The target was a volume per atom of 11.533 Å³, within 0.200 Å³, among 9 crystals of space group P-3m1. Each candidate was calculated separately with PBEsol in VASP. The table below gave the known mean atomic mass of each candidate.

```
candidate     mean atomic mass (u)
Ti3Al2Mo                        49
Li2SnO2                         33
Ba5Ta2Nb2O15                    61
YbMn2Sb2                       105
Al2CuAu                         79
Ag2Au3Pd4Sn3                   132
Sr3ZrTi2O9                      40
Ru3Si2                          72
Nd2SeO2                         80
```

Since earlier results for crystals of space group P-3m1 had mostly paired a higher mean atomic mass with a larger volume per atom, this relation was used to pick the next candidate. The search started with Ag2Au3Pd4Sn3, for which the result was 17.147 Å³. A result that high called for a lower mean atomic mass. The next candidate, Nd2SeO2, with a mean atomic mass of 80 u, gave 18.412 Å³. Contrary to the rule of thumb, Nd2SeO2 gave a result further from the target. The mean atomic mass evidently did not decide everything, and the search continued. Since the value was above the target, the search moved to a lower mean atomic mass with Li2SnO2, at 33 u, which gave 11.434 Å³. This was the crystal that had been looked for, and the search ended.